Among 13 crystals that contain cobalt, one is sought whose density of states near the Fermi level lies within 0.04 states/eV per atom of 0.47 states/eV per atom. Candidates are calculated one after the other, using PBEsol in VASP 6.6.1.

Below is the mean nearest-neighbour distance for every candidate. These values were calculated earlier.

\begin{tabular}{lrr}
\hline
candidate & structure & mean nearest-neighbour distance (Å) \\
\hline
CoNiPt & P4/nmm & 2.49 \\
CoAuB2 & Amm2 & 1.92 \\
La2TiCoO6 & Fm-3m & 2.08 \\
MgCo3C & Pm-3m & 2.02 \\
CoNiIrSi6 & Imm2 & 2.32 \\
Co5NiIr2 & C2/m & 2.52 \\
Al4CoNi2Rh & Pmmm & 2.48 \\
CoGe2 & CdI2 type & 2.39 \\
Co2CuRu & C2/m & 2.51 \\
BeCo & CsCl type & 2.22 \\
Al3CoNiCu & P3m1 & 2.46 \\
Co2Pd2SiGe & P3m1 & 2.38 \\
La2CoSiO6 & P4/mmm & 1.97 \\
\hline
\end{tabular}

Among crystals that contain cobalt, those with a larger mean nearest-neighbour distance mostly have a higher density of states near the Fermi level. The search uses this as a guide.

The first run is for MgCo3C. Its density of states near the Fermi level is 0.69 states/eV per atom. Above the target. The search turns to CoAuB2, whose mean nearest-neighbour distance is 1.92 Å, a smaller value. Its result is 0.46 states/eV per atom. That is close enough to 0.47 states/eV per atom. This crystal is the one looked for.